Calculations with rSCAN in GPAW 26.7.0 are used to determine the pressure at which the minimum direct gap of RbI (rock salt) equals 4.60 eV, within a tolerance of 0.03 eV. The setup permits calculations at 0, 1.5, 3 and 4.5 GPa, and no other values can be chosen.

The run at 0 GPa serves as a starting point and gives 4.35 eV. An extreme setting was tried first. Its result falls short of the target, which leaves settings on one side only. Next: 3 GPa, with 4.81 eV. The last two runs suggest, by a linear estimate, a setting of about 1.6 GPa. The closest one available is 1.5 GPa, and it yields 4.62 eV. This agrees with the target of 4.60 eV within the tolerance, which concludes the search after three runs.